Locating a desired mean nearest-neighbour distance among crystals that contain molybdenum

We sought, among 9 crystals that contain molybdenum, one with a mean nearest-neighbour distance of 2.38 Å, within 0.01 Å. The mean nearest-neighbour distance was calculated for one candidate at a time, using r2SCAN+D3(BJ) in GPAW. Each candidate's mean atomic mass, known in advance, appears in the table below.

```
candidate	structure	mean atomic mass (u)
Mo2Se3S	P3m1	77
NbMo3Se8	Pmm2	84
WMoTe4	P2_1/m	132
WMoSeS3	Cm	76
WMoSe2S2	P-6m2	84
ReMoS4	P2_1/m	68
Mo2Se3S	P2/m	77
NbW2MoSe8	Pmm2	99
NbMoSe4	P-3m1	84
```

Among crystals that contain molybdenum, a higher mean atomic mass has mostly gone with a larger mean nearest-neighbour distance in earlier results. The search was guided by this relation. The first candidate, NbMo3Se8, gives a mean nearest-neighbour distance of 2.54 Å. With the value above the target, we turned to ReMoS4, whose mean atomic mass is lower at 68 u, giving 2.38 Å. Accordingly, this is the crystal being sought, found after two runs.